This section describes how I searched for the biaxial strain in the (0001) plane at which the volume per atom of SiSn2C (R3m) equals 20.989 Å³ within 0.030 Å³, with calculations at the PET-OMAD-S level in UPET 0.3.1. Only -1, -0.5, 0, +0.5 and +1 % can be used as settings.

A first run at 0 % results in 20.844 Å³. At this point the result was too low. It is known that stretching a crystal usually gives it more volume, so the next run used +1 % and gave 21.140 Å³. A straight line through the last two runs reaches the target at about +0.49 %. The nearest available setting is +0.5 %, which gives 20.993 Å³. This falls within the tolerance, which ends the search after three runs.